Adjusting the biaxial strain in the (0001) plane to obtain a chosen strain normal to the plane for Co6WMo (P-6m2)

To find the biaxial strain in the (0001) plane at which Co6WMo (P-6m2) has a strain normal to the plane of −0.56 %, within 0.06 %, a series of PBEsol calculations was run in VASP. Only the settings -1, -0.5, +0.5 and +1 % were available for the runs.

The first run, at +0.5 %, gives −0.30 %.

At this point the result is too high. It is known that a crystal that is stretched in a plane usually gets thinner across it. This points the search toward +1 %, where the value is −0.60 %.

The value is close enough to the target, and the search ends after two runs.